The aim is to find, among 9 crystals of the CsCl type, one with a Young's modulus of 60 GPa (tolerance 9 GPa). Candidates are calculated one by one using MEAM in LAMMPS. Earlier calculations give the following values of volume per atom for the candidates:

| candidate | volume per atom (Å³) |
|---|---|
| MnCo | 11.38 |
| AlNi | 11.91 |
| AlCo | 11.69 |
| ZrAg | 20.17 |
| AlPt | 14.03 |
| TiCo | 12.47 |
| LiMg | 19.77 |
| YMg | 26.61 |
| FeCo | 11.68 |

Earlier results for crystals of the CsCl type show that those with a larger volume per atom mostly have a lower Young's modulus, and this guided the choice of candidates.

ZrAg is calculated first and gives 83 GPa. As the result exceeds the target, the next candidate has a larger volume per atom. YMg (26.61 Å³) yields 57 GPa. That matches 60 GPa closely enough, so the search stops after two runs.